Screening crystals of space group Pmmn that contain oxygen for a given volume per atom

Which of 10 crystals of space group Pmmn that contain oxygen has a volume per atom of 10.3 Å³, within 0.2 Å³? We calculate the volume per atom for one candidate at a time with PET-OMat-S in UPET.

We already know the mean atomic mass of each candidate, collected in the table below.

<table>
<tr><th>candidate</th><th>mean atomic mass (u)</th></tr>
<tr><td>HfGeO4</td><td>52.5</td></tr>
<tr><td>HfTiO4</td><td>48.4</td></tr>
<tr><td>HfNbO4</td><td>55.9</td></tr>
<tr><td>Sr2CdWO6</td><td>56.7</td></tr>
<tr><td>Nb2O5</td><td>38.0</td></tr>
<tr><td>Ta2O5</td><td>63.1</td></tr>
<tr><td>ZrHfO4</td><td>55.6</td></tr>
<tr><td>Li2VAlO4</td><td>19.5</td></tr>
<tr><td>MgZnO2</td><td>30.4</td></tr>
<tr><td>MgCu2O3</td><td>33.2</td></tr>
</table>

For crystals of space group Pmmn that contain oxygen, a higher mean atomic mass has mostly gone along with a larger volume per atom in earlier results. That trend guides which candidate to try.

First up is MgZnO2, which gives 9.9 Å³.

That is too low, so we turn to a crystal with a higher mean atomic mass: MgCu2O3, whose mean atomic mass is 33.2 u. It gives 10.4 Å³.

That makes it the crystal the search was after, and it ends after two runs.